A search was made among 15 crystals of the NiAs type for a lattice parameter a of 4.2923 Å, within 0.0500 Å, with each candidate calculated in turn using r2SCAN in VASP. Values of the mean atomic mass, already known for every candidate, are given in the table below.

| candidate | mean atomic mass (u) |
|---|---|
| TaC | 96.5 |
| MgTe | 76.0 |
| SiSn | 73.4 |
| NaBi | 116.0 |
| MgSe | 51.6 |
| PdSb | 114.1 |
| TcN | 55.5 |
| HfN | 96.2 |
| PtTe | 161.3 |
| TiS | 40.0 |
| NiTe | 93.1 |
| CdTe | 120.0 |
| MgAu | 110.6 |
| LiB | 8.9 |
| MgS | 28.2 |

The choice of candidates was guided by earlier results for crystals of the NiAs type, in which the lattice parameter a was mostly larger where the mean atomic mass was higher. For PdSb, the first candidate, the calculated lattice parameter a was 4.1059 Å. The value lay below the target, so the search moved to a higher mean atomic mass. For CdTe, with 120.0 u, the calculation gave 4.3178 Å. The crystal was therefore the one sought, and the search concluded.